The aim of this part is to find the pressure at which the lattice parameter b of Sr2ZrHfO6 (Amm2) reaches 5.814 Å, to within 0.003 Å, using AM05 calculations in SIESTA. Only the settings 0, 2, 4 and 6 GPa were available for the runs.

A first run was made at 6 GPa and gave 5.756 Å. It is known that pressure usually shortens the lattice parameters. As the current value was too low, this pointed towards 2 GPa, and that run returned 5.795 Å. Drawing a straight line through the last two results, the target would be reached at about 0.1 GPa. The closest setting available is 0 GPa, and it gives 5.815 Å. This value is sufficiently close to the target, and so no further runs were needed.